# Setting the mean nearest-neighbour distance of InAs (wurtzite) by share of In replaced by Ga

At what share of In replaced by Ga does the mean nearest-neighbour distance of InAs (wurtzite) come to 2.57 Å, to within 0.01 Å? I looked for it with PBEsol, run in the unnamed plane-wave code. I can only run it at 0, 25, 50, 75 and 100 %.

At 75 %, the first result is 2.48 Å. That lies below the target. A second run at 50 % was needed to find the direction. It gives 2.50 Å.

Still short of the target, though in the right direction. At 0 % the result is 2.63 Å. From the last two runs, a linear estimate gives about 23 %. The closest available choice is 25 %. The result there is 2.57 Å. That is within the tolerance, so the search stops here.